Selecting a crystal from crystals that contain oxygen by its maximum zone-centre phonon frequency without LO shift

This part of the report searches 8 crystals that contain oxygen for one with a maximum zone-centre phonon frequency without LO shift of 648 cm⁻¹, within 30 cm⁻¹, and the maximum zone-centre phonon frequency without LO shift of each candidate is calculated in turn with WC in GPAW. Earlier calculations provide the mean nearest-neighbour distance of all the candidates, and these values are collected in the following table.

| candidate | mean nearest-neighbour distance (Å) |
|---|---|
| NaGeNO (R3m) | 1.8769 |
| CeO (rock salt) | 2.4641 |
| LaO (rock salt) | 2.5513 |
| TiSiO4 (F-43m) | 1.6608 |
| CdO (zinc blende) | 2.1867 |
| CdO (wurtzite) | 2.1812 |
| BaGe2PbO6 (Fm-3m) | 2.1033 |
| ZnO (rock salt) | 2.1333 |

Among crystals that contain oxygen, previous results suggest that when the mean nearest-neighbour distance is larger, the maximum zone-centre phonon frequency without LO shift is mostly lower, so this relation was used to select candidates.

The first candidate is ZnO, whose maximum zone-centre phonon frequency without LO shift comes out as 239 cm⁻¹.

The result is too low, which points to a smaller mean nearest-neighbour distance. The next candidate is therefore NaGeNO, with a mean nearest-neighbour distance of 1.8769 Å, and it gives 1023 cm⁻¹.

According to a straight line through the last two results, a mean nearest-neighbour distance of about 1.9995 Å should meet the target. The closest of the remaining crystals is BaGe2PbO6, with 2.1033 Å, which gives 712 cm⁻¹.

Because none of the untried candidates has a mean nearest-neighbour distance between 2.1033 Å and 2.1333 Å, which is where the results and the search rule place the wanted crystal, we stopped after three runs. The closest value belonged to BaGe2PbO6, namely 712 cm⁻¹.